For BAs (wurtzite), the share of As replaced by N is sought at which the band gap equals 1.9 eV, with a tolerance of 0.1 eV. The values are obtained from calculations with WC in PySCF 2.15.1. Structural relaxation preceded these calculations and was performed with PBEsol. The set of permitted settings comprises 0, 33.3, 50, 83.3 and 100 % and nothing beyond these.

The first run, at 33.3 %, gives 1.6 eV. The value falls short of the target, but one run gives no indication of the direction to take. A second run at 83.3 % gives 3.6 eV. The target is enclosed by the values obtained at 33.3 % and 83.3 %. A run at 50 %, situated between the two, produces 1.9 eV. The result is therefore close enough to the target of 1.9 eV, and the search ends after three runs.

The runs described above are listed in the following table in the order in which they were carried out.

| share replaced (%) | band gap (eV) |
|---|---|
| 33.3 | 1.6 |
| 83.3 | 3.6 |
| 50 | 1.9 |